Strain along [100] under uniaxial stress needed for a chosen volume per atom in MoB (I4_1/amd)

For MoB (I4_1/amd), we look for the strain along [100] under uniaxial stress that brings the volume per atom to 10.351 Å³, to within 0.007 Å³, using PET-MAD-S 1.6 calculations in UPET 0.3.1. The available settings are limited to 0, +1, +2 and +3 %.

First up is 0 %, giving 10.307 Å³. The value so far is too low. Since stretching a crystal usually gives it more volume, the next run uses +2 %, which gives 10.400 Å³. Using a straight line through the two latest runs, the estimate is about +0.9 %. The nearest setting available is +1 %. Result: 10.354 Å³. That falls within tolerance, which finishes the search in three runs.